Picking a crystal by Debye temperature from crystals of space group Pmm2

I look among 10 crystals of space group Pmm2 for one with a Debye temperature of 399.5 K, to within 9.0 K. Each candidate is calculated in turn with PET-OMat-S in UPET.

Earlier calculations give the following mean nearest-neighbour distance for the candidates:

```
candidate    mean nearest-neighbour distance (Å)
Al5InAs4P2                                 2.458
In3Cu2Au2Sn                                2.735
NiPd2Pt                                    2.676
GaIn3Sb2As2                                2.689
TaNb3As2P2                                 2.566
VNi2Si                                     2.432
Mn2Ni4PdPt                                 2.549
NiCu4Ag3                                   2.634
PtIrW2                                     2.755
ZrHfNb2N4                                  2.246
```

Earlier results for crystals of space group Pmm2 show that those with a larger mean nearest-neighbour distance mostly have a lower Debye temperature. I use this to choose the next candidate.

For PtIrW2, the first candidate, the Debye temperature is 373.3 K. That is below the target. I move to a smaller mean nearest-neighbour distance and take In3Cu2Au2Sn (2.735 Å), which gives 179.5 K. For In3Cu2Au2Sn the value went the wrong way despite its mean nearest-neighbour distance, so the rule of thumb does not hold every time. The search continues. Since the value is too low, I pick VNi2Si, whose mean nearest-neighbour distance is smaller at 2.432 Å. Result: 404.6 K. This is the crystal I was looking for, and the search ends after three runs.